### Finding the strain along [001] under uniaxial stress that gives TiO2 (Pbcn) the volume per atom we want

Which strain along [001] under uniaxial stress gives TiO2 (Pbcn) a volume per atom of 10.54 Å³, to within 0.01 Å³? We find out by calculating with MACE-MPA-0 in MACE. We can only run calculations at -0.8, 0, +0.8 and +1.6 %, so those are the settings we have to work with.

At 0 %, our first calculation gives 10.57 Å³. Right now we are too high. Here the physics helps: stretching a crystal usually gives it more volume. That points us to -0.8 %, which gives 10.54 Å³. This one lands close enough to 10.54 Å³, inside the tolerance, and the search ends.